Adjusting pressure to reach a set maximum zone-centre phonon frequency without LO shift in In3Sb2As (Imm2)

This search looked for the pressure that brought the maximum zone-centre phonon frequency without LO shift of In3Sb2As (Imm2) to 205.89 cm⁻¹, with a tolerance of 1.00 cm⁻¹, using PET-OMat-S in UPET 0.3.1. The workflow allowed runs at 0, 1, 2 and 4 GPa and at no other settings.

A first calculation was made at 0 GPa. The result was 195.72 cm⁻¹. A value that was too low came from the first run, which had used the setting at the end of the range. The search therefore continued with 1 GPa on the only side left, and this run gave 202.57 cm⁻¹. The previous step moved in the right direction without reaching the target, so the search continued at 2 GPa, which gave 209.05 cm⁻¹. Between the neighbouring settings 1 GPa and 2 GPa the result crossed the target of 205.89 cm⁻¹, but neither setting gave a value within the tolerance, so no setting was found. The closest was 2 GPa at 209.05 cm⁻¹. On a straight line between the two results, the target was reached at about 1.5 GPa.